Which of 14 crystals of space group Cm that contain nitrogen has a band gap of 1.4 eV, within 0.1 eV? To answer this, the band gap is computed with PBE, using GPAW 26.7.0, for one candidate at a time. The atomic positions and cell shapes were optimized in advance with another method, PBEsol.

Each candidate's mean atomic mass is known beforehand and appears in the following table.

```
candidate   mean atomic mass (u)
Hf2Ti2NbN5                    62
Sc3AlGaBN6                    27
Ga2InN3                       49
YSc2In3N6                     51
YScGaN3                       41
YSc2Al3N6                     29
YSc2Ga3N6                     39
Zr5HfN6                       60
ZrHf5Al2N2                   107
YAl2GaN4                      34
Al2In2AsN3                    50
YSc4Ga2N7                     36
In3B3AsN5                     43
Al3Ga3InN7                    36
```

Among crystals of space group Cm that contain nitrogen, a higher mean atomic mass has mostly gone with a smaller band gap in earlier results, and the search makes use of this. The first candidate is YAl2GaN4, whose band gap comes out as 2.2 eV. The result lies above the target, so the search turns to YSc2In3N6, whose mean atomic mass of 51 u is higher. Its calculated value is 1.4 eV. This crystal meets the target of 1.4 eV within the tolerance, and the search ends after two runs.